This part of the report searches for the biaxial strain in the (001) plane that gives ZnS (rock salt) a mean nearest-neighbour distance of 2.524 Å, within 0.004 Å, based on calculations with r2SCAN in VASP 6.6.1. Only the settings -2.4, -1.6, -0.8 and 0 % were available for the runs.

The first run, at −0.8 %, gives 2.511 Å. It is known that stretching a crystal usually moves its atoms apart. As the current value was too low, this pointed towards 0 %, and that run returned 2.532 Å. Neither −0.8 % nor 0 % meets the tolerance, although the target of 2.524 Å lies between their results and the two settings are neighbours. The closest result is 2.532 Å, from 0 %. Drawing a straight line between both results gives about −0.30 % for the target.